The question is which of 12 crystals of space group I-4 has a transverse speed of sound of 1.651 km/s, within 0.100 km/s. The transverse speed of sound is calculated with PBEsol in VASP, one candidate at a time.

The mean nearest-neighbour distance of each candidate is known from earlier calculations. The values are listed below.

| candidate | mean nearest-neighbour distance (Å) |
|---|---|
| Ga4InAs5 | 2.47 |
| ZnAlGaSe4 | 2.42 |
| Be2SiSnP4 | 2.21 |
| AlInAg2Te4 | 2.69 |
| Si5SnN8 | 1.76 |
| LiSiBS4 | 2.03 |
| Ga2CuAuS4 | 2.31 |
| Be2SiSnAs4 | 2.31 |
| Ga4InP5 | 2.37 |
| SiGeS4 | 2.15 |
| Ga4InSb5 | 2.67 |
| LiGa2AgTe4 | 2.65 |

Earlier results cover crystals of space group I-4. Within this group, the transverse speed of sound is mostly lower when the mean nearest-neighbour distance is larger. This trend guides the next choice.

The first candidate is LiSiBS4. Its transverse speed of sound comes out as 3.298 km/s. Since the value is too high, Ga4InAs5 follows. Its mean nearest-neighbour distance of 2.47 Å is larger. The calculation gives 2.690 km/s. Too high. The next pick is AlInAg2Te4, whose mean nearest-neighbour distance is larger, at 2.69 Å. It gives 1.663 km/s. This crystal is the one sought. The search ends after three runs.